The aim was to find which of 9 crystals of two elements had a minimum direct gap of 3.5 eV, within 0.1 eV. The minimum direct gap was calculated for one candidate at a time with r2SCAN+D3(BJ) in VASP 6.6.1.

The table below lists the formation energy of the candidates, taken from earlier calculations.

```
candidate,structure,formation energy (eV/atom)
HgBr,I4/mmm,-0.630
VO4,C2/c,-1.197
ZrSe2,P2_1/c,-1.492
GeS2,P3_121,-0.382
WS3,P4/ncc,-0.457
SiTe2,Ibam,-0.045
As2Se3,Pnma,-0.101
LiCl,CsCl type,-1.833
MgSe,rock salt,-1.493
```

For crystals of two elements, earlier results indicated that the minimum direct gap is mostly smaller where the formation energy is higher. This was used to pick candidates.

The first calculation, for SiTe2, gave a minimum direct gap of 0.5 eV. Since the value was too low, VO4 was calculated next, as its formation energy of −1.197 eV/atom was lower. The result was 1.6 eV. This was too low, so a crystal with a lower formation energy came next: MgSe, with a formation energy of −1.493 eV/atom. It gave 3.6 eV. This crystal satisfied the target within the tolerance, and no further candidates were checked.